## Tuning the density of CO2 (Pbcn) by pressure

To find the pressure giving CO2 (Pbcn) a density of 1.555 g/cm³ (tolerance 0.030 g/cm³), a series of HSE06+D3 calculations was run in VASP. Calculations are available only at the following settings: 0, 1.5, 3, 4.5 and 6 GPa.

At 4.5 GPa, the calculated value is 2.072 g/cm³. Given that the present value is too high and that pressure raises the density, the appropriate next setting is 1.5 GPa. It gives 1.800 g/cm³. A straight line through the last two points meets the target at about −1.2 GPa, so the next run is at 0 GPa, the nearest available setting. It gives 1.560 g/cm³. This is within the tolerance, and the search ends.

A complete list of the runs, in order of execution, follows.

\begin{tabular}{lr}
\hline
pressure (GPa) & density (g/cm³) \\
\hline
4.5 & 2.072 \\
1.5 & 1.800 \\
0 & 1.560 \\
\hline
\end{tabular}